Determination of the strain along [010] under uniaxial stress at which ZnAlInO4 (Imma) attains a prescribed band gap

The task is to find the strain along [010] under uniaxial stress at which the band gap of ZnAlInO4 (Imma) reaches 2.877 eV, within 0.007 eV. This is answered by calculations with r2SCAN in VASP 6.6.1. Only the settings -4.5, -3, -1.5 and 0 % are available for the runs.

At 0 %, the first calculation yields 2.805 eV.

The first run, at the extreme setting, gave a value that was too low, which leaves only one direction open. The run at -3 % comes next and yields 2.941 eV.

A straight line through the last two runs reaches the target at about -1.6 %. The nearest available setting is -1.5 %, which gives 2.876 eV.

This result is acceptable within the tolerance, which ends the search.